The Debye temperature of 13 crystals that contain strontium is calculated one candidate at a time, with MACE-MPA-0 in MACE, until one comes within 10.0 K of 510.0 K.

The table below lists the volume per atom of each candidate as obtained in earlier calculations.

| candidate | structure | volume per atom (Å³) |
|---|---|---|
| SrEuTeSe | R3m | 33.14 |
| SrZrO3 | cubic perovskite | 14.78 |
| BaSrLaRuO6 | R3 | 15.67 |
| BaSrCu2Ge6 | Amm2 | 21.43 |
| Ba2SrPbO | P4/mmm | 32.15 |
| SrSi2Ge2 | P-3m1 | 22.89 |
| Sr3TaNb2O9 | P-3m1 | 13.52 |
| Ba2SrHf3O9 | P4/mmm | 14.64 |
| BaSrSb2O6 | Cm | 15.42 |
| Sr2HfTiO6 | P4mm | 13.38 |
| SrBiSbO6 | P312 | 15.91 |
| BaSrHfSnO6 | P4mm | 14.37 |
| Sr2HfNbO6 | P4/m | 13.77 |

Among crystals that contain strontium, earlier calculations indicate that those with a larger volume per atom generally have a lower Debye temperature, and the selection was made on this basis. The first candidate is BaSrHfSnO6, with a calculated Debye temperature of 481.1 K. The value falls short of the target. The next candidate therefore has a smaller volume per atom: Sr2HfTiO6, at 13.38 Å³, which gives 505.3 K. As the result lies within the tolerance, the search ended with this crystal.